# Searching among crystals that contain gallium for a chosen maximum zone-centre phonon frequency without LO shift

To find a crystal among 10 crystals that contain gallium whose maximum zone-centre phonon frequency without LO shift is 639.93 cm⁻¹, within 20.00 cm⁻¹, we run PET-OMat-S calculations in UPET for one candidate at a time.

The table below lists the bulk modulus of each candidate, taken from earlier calculations.

| candidate | structure | bulk modulus (GPa) |
|---|---|---|
| Ga4SbAs2P | R3m | 55.74 |
| Zr2GaInN4 | Cmmm | 177.80 |
| Ga2In2Sb3As | Pmm2 | 41.71 |
| Al3Ga3As2PN3 | P31m | 89.28 |
| Al4Ga3As2N5 | R3m | 61.18 |
| SrZn3Ga | I4mm | 45.66 |
| GaCuTeS | Pm | 21.43 |
| AlGa5Sb6 | Pm | 46.59 |
| Ti2AlGa | Cmmm | 108.68 |
| ZnGa2SnN4 | I-42m | 145.88 |

For crystals that contain gallium, a higher bulk modulus mostly goes with a higher maximum zone-centre phonon frequency without LO shift, as earlier results show. We use this to choose among the candidates.

The first candidate is SrZn3Ga, and its maximum zone-centre phonon frequency without LO shift comes out as 170.12 cm⁻¹. This is too low, so we turn to a crystal with a higher bulk modulus: ZnGa2SnN4, with 145.88 GPa. It gives 626.30 cm⁻¹. This is the crystal we wanted, and the search ended after two runs.